Our question is simple to state: what share of S replaced by Se brings the lattice parameter a of SnS2 (Fd-3m) to 10.936 Å, to within 0.030 Å? Calculations with PBE in the unnamed plane-wave code will tell us. Runs are available at 0, 25, 62.5, 75 and 100 % and at no other settings.

The first run, at 100 %, gives 11.059 Å.

The value from the first run, made at the end of the range, is too high. The remaining settings all lie on one side, so 62.5 % comes next. It yields 10.873 Å.

A linear estimate from the last two runs points to about 75 %. The nearest setting available is 75 %, and there the result is 10.937 Å.

This lies within the tolerance, so we are done.

For reference, here are all the runs from this section, in the order they were carried out.

```
share replaced (%)   a (Å)
100                 11.059
62.5                10.873
75                  10.937
```